# Choice of biaxial strain in the (001) plane for a target density of Al9Pt2 (P2_1/c)

Runs with PET-OMat-S in UPET 0.3.1 determine at which biaxial strain in the (001) plane the density of Al9Pt2 (P2_1/c) comes to 5.71 g/cm³, within 0.01 g/cm³. Runs can be made at 0, +0.75, +1.5 and +2.25 % and at no other settings.

The first run, at +2.25 %, gives 5.57 g/cm³. The value so far is too low. Since stretching a crystal usually lowers its density, the next setting is +0.75 %, which gives 5.66 g/cm³. The last two runs, joined by a straight line, point to about −0.08 %. The nearest setting, 0 %, gives 5.71 g/cm³. The result is within tolerance, which ends the search after three runs.